For MgCdC2S6 (R-3), the band gap depends on the biaxial strain in the (0001) plane. We look for the setting that gives 0.964 eV, within 0.006 eV, using revTPSS in VASP. A different method, r2SCAN, was used to relax the structures first. Runs can only be made at -0.5, 0, +0.5 and +1 %.

The search begins at 0 %, and this run gives 1.007 eV. We are above the target so far. To learn which way to go, we calculate at −0.5 % as well, which gives 0.960 eV. The result lies within the tolerance, so no further runs are needed. An interpolation between the runs puts the exact value of 0.964 eV at about −0.457 %.